We search 13 crystals of space group P6/mmm that contain copper for a density of states near the Fermi level of 0.730 states/eV per atom within 0.020 states/eV per atom, calculating each candidate separately with r2SCAN in the unnamed code. The mean atomic mass is available in advance for every candidate and appears in the table below.

\begin{tabular}{lr}
\hline
candidate & mean atomic mass (u) \\
\hline
Ta4Cu3 & 131 \\
CuC6 & 19 \\
Cu2Mo & 74 \\
TiCu2 & 58 \\
Cu2W & 104 \\
LiCu2 & 45 \\
YCu5 & 68 \\
LaCu5 & 76 \\
CaCu5 & 60 \\
MgCu2 & 50 \\
TaCu2 & 103 \\
Cu3W4 & 132 \\
LaCu2 & 89 \\
\hline
\end{tabular}

Earlier results for crystals of space group P6/mmm that contain copper show that those with a higher mean atomic mass mostly have a higher density of states near the Fermi level. This guides the choice among the candidates.

For LaCu5, the first candidate, the calculation yields 0.643 states/eV per atom. The result falls short of the target. We pick TaCu2, with a higher mean atomic mass of 103 u, and obtain 0.318 states/eV per atom. Contrary to the rule of thumb, TaCu2 moves the result away from the target, so the mean atomic mass does not tell the whole story. Since the value is too low, we move to a higher mean atomic mass and calculate Cu3W4 (132 u), which yields 0.790 states/eV per atom. A linear estimate through the last two results gives a mean atomic mass of about 128 u for the target. Ta4Cu3, at 131 u, comes closest among those left and yields 0.736 states/eV per atom. The result falls within the tolerance of the target, so this crystal is the one sought, found after four runs.